# A screen of point defects in crystals that contain selenium for a chosen defect formation energy

The task was to find a crystal with a defect formation energy of 2.59 eV, within 0.10 eV, among 13 point defects in crystals that contain selenium. Calculations used PBE+D3(BJ) in Quantum ESPRESSO, one crystal after another. We started from earlier results. The table gives the maximum shift of a host atom for each candidate.

```
candidate    crystal structure                                                                                defect  max. shift of a host atom (Å)
Bi4Se3                    R-3m                                           Bi vacancy (next to 6 Se), cell of 27 atoms                            0.3
Al4Se3S                   P3m1                                                     Cu interstitial, cell of 33 atoms                            0.2
Ga2In2TeSe3               P3m1    Se vacancy (site 2 of 3), −3% biaxial strain in the (0001) plane, cell of 31 atoms                            0.3
In4Se3S                   P3m1                                            Se vacancy (site 2 of 3), cell of 31 atoms                            0.3
Ga3InTeSe3                P3m1  Se vacancy (site 2 of 3), −2.4% biaxial strain in the (0001) plane, cell of 31 atoms                            0.3
SnSeS                     P3m1                                             S vacancy (site 4 of 4), cell of 35 atoms                            0.6
GaIn3Te2Se2               P3m1                                                   In-on-Ga antisite, cell of 32 atoms                            0.2
InSe                  P6_3/mmc                In vacancy, +1.5% biaxial strain in the (0001) plane, cell of 31 atoms                            1.4
GaIn3Se4                  P3m1                                                      F interstitial, cell of 33 atoms                            0.1
Se                      P3_221                                                     Cu interstitial, cell of 28 atoms                            0.8
Bi5SbTe5Se                P3m1                                                     Sb interstitial, cell of 37 atoms                            1.7
BiSeBr                    Pnma                                                          Bi vacancy, cell of 23 atoms                            1.9
BiSe                     P-3m1                                            Se vacancy (site 3 of 3), cell of 35 atoms                            0.2
```

Earlier results for point defects in crystals that contain selenium showed a pattern. Those with a larger maximum shift of a host atom mostly had a higher defect formation energy. This guided the choice. A first calculation on the S vacancy in SnSeS gave a defect formation energy of 1.50 eV. That was too low. So a crystal with a larger maximum shift of a host atom came next: the Cu interstitial in Se, with 0.8 Å. It gave 1.37 eV. This time the rule of thumb failed. The Cu interstitial in Se was further from the target. So maximum shift of a host atom was not all that counted, and we continued. Since the value lies below the target, the In vacancy in InSe is chosen next for its larger maximum shift of a host atom of 1.4 Å. It yields 2.57 eV. This was the one. It met the target of 2.59 eV, and the search ended after three runs.